The minimum direct gap of Ga3InSe3S (P3m1) as a function of biaxial strain in the (0001) plane

At what biaxial strain in the (0001) plane is the minimum direct gap of Ga3InSe3S (P3m1) equal to 1.243 eV, within 0.040 eV? We settle this with r2SCAN+D3(BJ) calculations in GPAW. Keep in mind that the runs are limited to -1, 0, +1 and +2 %.

The first run, at 0 %, gives 1.119 eV. Too low so far. A second run at +1 %, to learn the direction, gives 0.906 eV. A straight line through the last two runs reaches the target at about −0.6 %. The nearest available setting is −1 %, and it gives 1.334 eV. Neither −1 % nor 0 % gives a result within the tolerance, although the target of 1.243 eV lies between them. Of the two, −1 % comes closest with 1.334 eV. Drawing a straight line between the two results, we would reach the target at about −0.6 %.